At which pressure does the band gap of Na3Y3Se5S (Cm) reach 1.57 eV, within 0.01 eV? Calculations with PBEsol in Quantum ESPRESSO 7.5 are used to find out. For this, the options are 0, 1, 2 and 4 GPa, with nothing outside that list.

We start at 0 GPa, which gives 1.77 eV. Run one used an extreme setting, and its value was too high. That leaves settings on one side only, and 2 GPa comes next, giving 1.67 eV. Using a straight line through the two latest runs, the estimate is about 4.0 GPa. The nearest setting available is 4 GPa. Result: 1.57 eV. This result is within tolerance, and the search is done.